Tuning the minimum direct gap of AlF3 (ReO3 type) by biaxial strain in the (001) plane

This memo reports a search for the biaxial strain in the (001) plane at which AlF3 (ReO3 type) has a minimum direct gap of 9.04 eV, to within 0.03 eV. All runs use r2SCAN+D3(BJ) in GPAW 26.7.0. Only the following settings can be checked: -2, -1, 0, +1 and +2 %.

At +1 %, the starting point, the result is 9.24 eV. Too high. With only one point the direction is unclear, so 0 % was tried next, giving 9.41 eV. On a linear estimate the target lies at about +2.2 %. Running at the nearest available setting, +2 %, yields 9.04 eV. The result meets the target (9.04 eV) within tolerance. Search complete.